**Setting the transverse strain of FeNi (P4/mmm) through the strain along [001] under uniaxial stress**

The task was to find, by calculation with PBEsol in VASP, the strain along [001] under uniaxial stress at which FeNi (P4/mmm) has a transverse strain of -0.589 % within 0.060 %. I should say that runs are possible at -1.6, -0.8, +0.8 and +1.6 % and at nothing in between.

I started at +0.8 %, which gave -0.282 %.

Up to now the value is too high. It is known that a crystal that is stretched in one direction usually shrinks across it. Following that, the search moves on to +1.6 %, where the result is -0.560 %.

This result is close enough to -0.589 %, so no further runs are needed. The search took two runs in total.